# Finding the pressure at which ZrW2Mo (P2/m) reaches a set mean nearest-neighbour distance

At which pressure does the mean nearest-neighbour distance of ZrW2Mo (P2/m) reach 2.7509 Å, within 0.0030 Å? PBE calculations in VASP 6.6.1 answer this. No setting other than 0, 5, 10 and 20 GPa can be run.

The first run, at 0 GPa, gives 2.7663 Å.

So far the result is too high. Because pressure usually brings the atoms closer together, the search moves to 10 GPa. The result there is 2.7329 Å.

A straight line through the last two runs reaches the target at about 4.6 GPa. The nearest available setting, 5 GPa, gives 2.7490 Å.

The value falls within the tolerance, and no further runs are needed.

The table gives every run from this text, in order of execution.

```
pressure (GPa)  mean nearest-neighbour distance (Å)
0                                            2.7663
10                                           2.7329
5                                            2.7490
```